This search looks for the pressure that gives AlCuRuW (Pmmm) a mean nearest-neighbour distance of 2.611 Å, within 0.001 Å. Each run is a calculation with r2SCAN in VASP. Runs were possible at a fixed set of values, namely 0, 2.5, 5 and 7.5 GPa.

At 7.5 GPa, the first calculation yields 2.595 Å. The result is too low. Basic physics says that pressure usually brings the atoms closer together. This makes 5 GPa the sensible next setting. It returns 2.603 Å. The last two runs define a straight line. It hits the target at roughly 2.5 GPa. At 2.5 GPa, the nearest setting, the value is 2.611 Å. It lies within the tolerance of the target. No further run is needed.